This search looked for a work function of 2.15 eV, within 0.09 eV, among 11 films that contain rubidium. The work function was computed candidate by candidate with PBEsol in VASP.

The table below records the mean nearest-neighbour distance of each candidate, taken from earlier calculations.

```
candidate        crystal structure                     film  mean nearest-neighbour distance (Å)
RbHfAgTe3(010)              P2_1/m                    6.2 Å                                 2.87
Rb3In2AuS3(100)                  –  10 Å, In at the surface                                 2.81
RbO2(100)                        –  10 Å, Rb at the surface                                 1.81
Rb2SnPbTe4(100)                  –   7 Å, Rb at the surface                                 3.10
RbHg2(100)                    Imma                    8.0 Å                                 3.24
RbNaTl2(001)                     –   8 Å, Rb at the surface                                 3.35
RbSn3(0001)               P6_3/mmc                    8.1 Å                                 3.12
CsRb(010)                   P2_1/m                   16.8 Å                                 4.94
Rb3Ba2O10(100)                   –  10 Å, Ba at the surface                                 1.81
CsRb3Na2(010)                    –  13 Å, Na at the surface                                 4.46
Cs2Rb3O10(100)                   –  10 Å, Cs at the surface                                 1.80
```

The search drew on earlier results for films that contain rubidium, in which a larger mean nearest-neighbour distance mostly coincided with a smaller work function.

Candidate 1, RbHg2(100), gave a work function of 2.79 eV. Too high. A larger mean nearest-neighbour distance was sought, and CsRb3Na2(010), at 4.46 Å, gave 2.32 eV. A straight line through the last two results put the target at a mean nearest-neighbour distance of about 4.90 Å. Of the remaining candidates, CsRb(010) came nearest (4.94 Å) and gave 2.18 eV. With this result inside the tolerance, the crystal was identified and no further candidates were examined. The search used three runs.